**Searching crystals that contain thallium for a wanted maximum zone-centre phonon frequency without LO shift**

Among 10 crystals that contain thallium, which one reaches a maximum zone-centre phonon frequency without LO shift of 113 cm⁻¹, to within 20 cm⁻¹? Candidates are calculated one by one with PET-OMat-S in UPET 0.3.1. The candidates and their known mean atomic masses are:

```
candidate,structure,mean atomic mass (u)
Tl2CdCl4,I4/mmm,94.7
AlInTlAs3,Cm,95.2
Al2GaTlBAs5,R3m,71.3
KTlO2,Fd-3m,68.9
CaLaTlMoO6,F-43m,57.5
AlTlSeS,R3m,85.6
Tl5AgSe3,P-62m,151.9
In2TlP3,I-4m2,87.8
ScTlAg2S4,I-4,74.2
Tl2BiSbTe4,C2/m,156.2
```

For crystals that contain thallium, those whose mean atomic mass is higher have mostly had a maximum zone-centre phonon frequency without LO shift that is lower, according to earlier results. That guides which candidate comes next. Starting with AlTlSeS, the maximum zone-centre phonon frequency without LO shift is 348 cm⁻¹. Too high, so I pick AlInTlAs3, whose mean atomic mass is higher at 95.2 u. Its result is 321 cm⁻¹. That is too high, so the next candidate should have a higher mean atomic mass: Tl5AgSe3, with 151.9 u. It gives 163 cm⁻¹. Since the value is too high, a higher mean atomic mass is needed. Tl2BiSbTe4 has 156.2 u and gives 122 cm⁻¹. With this, the crystal that meets the target of 113 cm⁻¹ is found, and the search ends.